## Finding the biaxial strain in the (110) plane that gives Ti2Ta2NbCo5 (P4/mmm) a chosen strain normal to the plane

At which biaxial strain in the (110) plane does Ti2Ta2NbCo5 (P4/mmm) reach a strain normal to the plane of 2.037 %, within 0.400 %? We determine this by PET-OMAD-S calculations with UPET 0.3.1. Each run must use one of the settings -3, -1.5, +1.5 and +3 %. Other settings are not available.

We start at +3 % and obtain −4.011 %. Known from physics: a crystal that is stretched in a plane usually gets thinner across it. With the current value too low, the search moves to −1.5 % and obtains 2.048 %. At −1.5 %, with 2.048 %, the target of 2.037 % is met after two runs. An interpolation between the runs places the exact value of 2.037 % at about −1.49 %.